## Identifying a crystal with a prescribed elastic constant C33 among crystals that contain silver

Calculations with PET-OMat-S in UPET are used to find, among 12 crystals that contain silver, a crystal with an elastic constant C33 of 109.2 GPa, within 6.0 GPa. The candidates are treated one at a time.

The following table lists the formation energy of the candidates, taken from earlier calculations.

| candidate | structure | formation energy (eV/atom) |
|---|---|---|
| Ag2HgSiTe4 | I-42m | -0.115 |
| GaAgHg2S4 | I-42m | -0.320 |
| Co2NiAg | I4/mmm | 0.322 |
| LaZnAg | P-6m2 | -0.353 |
| AgSn3 | I4/mmm | 0.046 |
| Ag5AuSn6 | P-3m1 | -0.014 |
| Mn2GaAg4Pb | R-3m | 0.194 |
| Ag2Au3Bi | R32 | 0.018 |
| GaCu3Ag3Sb | R3m | 0.120 |
| NiAgAsI | R3m | 0.017 |
| Ni2AgRh | P3m1 | 0.197 |
| Cu4AgS4 | P-3m1 | -0.160 |

As earlier results for crystals that contain silver show, those with a higher formation energy mostly have a higher elastic constant C33 as well, and this relationship informs the order in which candidates are examined.

For Ni2AgRh, the first crystal considered, the elastic constant C33 comes out as 266.6 GPa.

Since the result exceeds the target, the next candidate is chosen with a lower formation energy. This is LaZnAg, with a formation energy of -0.353 eV/atom, and its calculation yields 43.5 GPa.

The straight line defined by the last two results reaches the target at a formation energy of approximately -0.191 eV/atom. The next calculation is therefore made for Cu4AgS4, whose formation energy of -0.160 eV/atom is closest, and gives 108.4 GPa.

As this value is within the tolerance of the target, the search is concluded, and this crystal is the one sought.